Which pressure brings the lattice parameter a of Sr3SbN (Pm-3m) to 5.1471 Å, within 0.0050 Å? Calculations with PET-OMat-S, done in UPET, settle this. The choice of setting is limited to 0, 1, 2 and 3 GPa.

Run 1 is at 0 GPa. It gives 5.2181 Å. Result so far: too high. From physics, pressure usually shortens the lattice parameters. The search therefore continues with 2 GPa, which gives 5.1481 Å. This matches 5.1471 Å within the tolerance. The search stops after two runs.